Which strain along [0001] under uniaxial stress brings the mean nearest-neighbour distance of NbSiC2 (P3m1) to 1.943 Å, within 0.002 Å, can be answered with PBEsol calculations in VASP, and that is what was done here. The choice is restricted to -2.4, -1.2, 0, +1.2 and +2.4 %, since those are the only settings at which runs can be made.

At 0 %, the first result is 1.960 Å. Because stretching a crystal usually moves its atoms apart, a result that is too high points toward −1.2 %. Running that setting gives 1.950 Å. Following a linear estimate based on the last two runs, the target lies near −2.0 %. The nearest available choice, −2.4 %, gives 1.942 Å. The result is within the tolerance, which ends the search after three runs.